Locating the strain along [110] under uniaxial stress that yields the required minimum direct gap in CuBSe2 (I-42d)

Runs with mBJ in VASP 6.6.1 are used to determine the strain along [110] under uniaxial stress at which CuBSe2 (I-42d) has a minimum direct gap of 1.924 eV, within 0.010 eV. These calculations start from structures that had already been relaxed with r2SCAN. The settings open to calculation are limited to -3, 0, +1.5 and +3 %.

The initial calculation, at 0 %, returns 1.983 eV. This lies above the target. To establish the direction, a second run is carried out at +3 %, which gives 1.859 eV. A straight line through the last two runs reaches the target at about +1.4 %. The nearest available setting is +1.5 %, which gives 1.924 eV. The result is within the tolerance, and no further runs are needed.